This brief records a search for the biaxial strain in the (0001) plane that brings the minimum direct gap of LiTaO3 (R-3c) to 4.202 eV, to within 0.020 eV, using TASK as implemented in GPAW. Prior to these calculations, all structures were relaxed using r2SCAN. Only the settings 0, +1.5, +3 and +4.5 % are accessible to the calculations.

The run at 0 % returns 4.378 eV. An extreme setting was used for the first run, and the resulting value exceeded the target. The remaining settings all lie on one side of it. Of these, +1.5 % came next and gave 4.304 eV. The straight line through the previous two results meets the target at about +3.6 %. Taking the nearest available setting, +3 %, the value obtained is 4.196 eV. With this result inside the tolerance, the search stops.